# Search over thickness of a film with (110) faces for a chosen ionisation energy of InAs (zinc blende)

Calculations with revPBE in PySCF were used to find at which thickness of a film with (110) faces the ionisation energy of InAs (zinc blende) came to 4.695 eV, within 0.004 eV. The crystal structures had been relaxed beforehand with PBE. The runs were restricted to the following settings: 6.6, 10.9, 15.3 and 19.7 Å.

The search began at 15.3 Å, where the calculation gave 4.676 eV.

With the result too low and no direction yet known, the next run was placed at 19.7 Å. It gave 4.663 eV.

The last step had gone the wrong way, so the next run was made on the other side, at 10.9 Å. It gave 4.695 eV.

This met the tolerance, and the search stopped after three runs.